Which of 13 crystals that contain tantalum has a mean nearest-neighbour distance of 2.200 Å, within 0.020 Å? The mean nearest-neighbour distance is calculated with SCAN in VASP 6.6.1, one candidate at a time. The table gives the known mean atomic mass for every candidate.

```
candidate   structure  mean atomic mass (u)
TaW2           I4/mmm                   183
TaCr2WP4         Amm2                    74
Hf3TaN4        P4/mmm                    97
TaGa2          P6/mmm                   107
NaLaTa2O6       Fm-3m                    62
TaCrN2           Imm2                    65
TaC          P6_3/mmc                    96
TaAs            P-62m                   128
ZrTaCo4Si4       Cmmm                    62
Ba2ScTaO6        Pmm2                    60
TaNbN2          P-6m2                    75
TaVWC2            R3m                    88
BaTaNO2          P4mm                    73
```

Earlier results for crystals that contain tantalum show that those with a higher mean atomic mass mostly have a larger mean nearest-neighbour distance. This guides the choice.

1. Starting with Ba2ScTaO6, the result is 2.149 Å.
2. This is too low, so a crystal with a higher mean atomic mass is next: TaCrN2, with 65 u. It gives 2.110 Å.
3. TaCrN2 does not follow the expected trend, since its result lies further from the target. The mean atomic mass is not the only influence. The search is continued. A value below the target calls for a higher mean atomic mass. The choice is TaNbN2, whose mean atomic mass is 75 u, and its result is 2.220 Å.

The search is complete. This crystal is the one that was looked for.